Which biaxial strain in the (001) plane yields the wanted minimum direct gap for Ba3HfSn2O9 (P4/mmm)

At what biaxial strain in the (001) plane does Ba3HfSn2O9 (P4/mmm) have a minimum direct gap of 3.67 eV, within 0.02 eV? HSE06@PBE runs in GPAW 26.7.0 are used to find out. The crystal structures were relaxed beforehand with r2SCAN. The available settings are -3, -2, -1 and 0 %, and nothing in between can be run.

A first calculation at 0 % returns 3.45 eV. Run one took an extreme setting and fell short. Settings on one side are all that is left. Trying -2 % gives 3.68 eV. Close enough to 3.67 eV. The search stops after two runs.